GaAlN2 (Cm) and share of Ga replaced by In: a step-by-step search for a wanted lattice parameter c

Here we search for the share of Ga replaced by In that brings the lattice parameter c of GaAlN2 (Cm) to 5.284 Å, to within 0.010 Å. Each trial is a calculation with MACE-MPA-0 in MACE 0.3.16. Only 0, 33.3, 66.7 and 100 % are available as settings for the runs, and any answer must be chosen from among them.

The first run is made at 100 % and gives a value of 5.388 Å. Since the first run sat at the edge of the available settings and its value was too high, all remaining candidates lie on one side. Of these, 33.3 % comes next, and it gives 5.232 Å. Using a straight line through the last two points, we estimate that the target lies at about 56 %. The run at 66.7 %, the nearest available setting, yields 5.290 Å. The result lies within the tolerance, which means the search is finished. Reaching 5.284 Å took three runs.

Before moving on, let us collect the runs we have just described in one table, keeping the order in which they were done.

\begin{tabular}{lr}
\hline
share replaced (\%) & c (Å) \\
\hline
100 & 5.388 \\
33.3 & 5.232 \\
66.7 & 5.290 \\
\hline
\end{tabular}